Matching the band gap of ScInN2 (Pmn2_1) to a target value through the strain along [001] under uniaxial stress

For ScInN2 (Pmn2_1), the strain along [001] under uniaxial stress giving a band gap of 1.77 eV (within 0.01 eV) is determined by a series of r2SCAN runs in the unnamed code. No settings other than 0, +0.8, +1.6 and +2.4 % were considered in the runs.

The first calculation, at 0 %, results in 1.87 eV.

The first run was made at the extreme setting and gave a value that is too high, so only settings on one side remain. The next run, at +0.8 %, gives 1.84 eV.

A linear estimate from the last two runs places the target at about +2.67 %, so the nearest available setting, +2.4 %, is used. It gives 1.78 eV.

With this, the tolerance is satisfied. In total, three runs were made.